To answer at which share of N replaced by C the lattice parameter a of YScAl4N6 (Cm) reaches 5.6731 Å within 0.0010 Å, runs with SevenNet-0 in SevenNet 0.13.0 are carried out. Within this work, runs are possible at 0, 5.56, 8.33 and 16.67 % and at no other settings.

Starting at 16.67 %, the calculation gives 5.6493 Å.

Because the opening run already used the outermost setting and came out too low, the search could move in one direction only. The next run used 5.56 %, with the result 5.6726 Å.

With this value inside the tolerance, the search is complete after two runs.